The aim is to find, among 10 crystals that contain phosphorus, one with a band gap of 1.333 eV (tolerance 0.100 eV). Each candidate is calculated in turn with TASK in VASP. Geometries come from an earlier relaxation with PBEsol. The mean atomic mass of each candidate is already known:

\begin{tabular}{lr}
\hline
candidate & mean atomic mass (u) \\
\hline
B3AsP2 (Pmm2) & 28.22 \\
CsNa2P (Heusler) & 52.47 \\
Be2GeSnP4 (I-4) & 41.66 \\
Co3P4 (Immm) & 42.96 \\
Al3In2As4P (Imm2) & 64.12 \\
AlGaAsP (Pmm2) & 50.65 \\
Al3As2P (I-4m2) & 43.63 \\
ZnBeGeSnP4 (I-4) & 48.70 \\
Mn3P4 (Immm) & 41.24 \\
Al2GaInP4 (R3m) & 45.30 \\
\hline
\end{tabular}

Previous results for crystals that contain phosphorus say that a higher mean atomic mass mostly means a larger band gap, at least within this group. The search relies on that.

The first run, for Al2GaInP4, gives 2.011 eV.

Since the value is too high, a lower mean atomic mass is needed. Be2GeSnP4, with 41.66 u, gives 1.296 eV.

That is close enough to 1.333 eV to be within the tolerance, so this crystal is the one sought.